Bi2Te2S (R-3m): finding the biaxial strain in the (0001) plane that gives the wanted density

At what biaxial strain in the (0001) plane does the density of Bi2Te2S (R-3m) reach 7.597 g/cm³, within 0.008 g/cm³? We answer this with PBE+D3(BJ) calculations in GPAW. Only a fixed set of settings can be run: -0.8, 0, +0.8 and +1.6 %.

Our first setting is 0 %. It gives 7.689 g/cm³.

The last value was too high. Since stretching a crystal usually lowers its density, the right move is toward +1.6 %. The result there is 7.593 g/cm³.

Good, that is within the tolerance. No more runs are needed.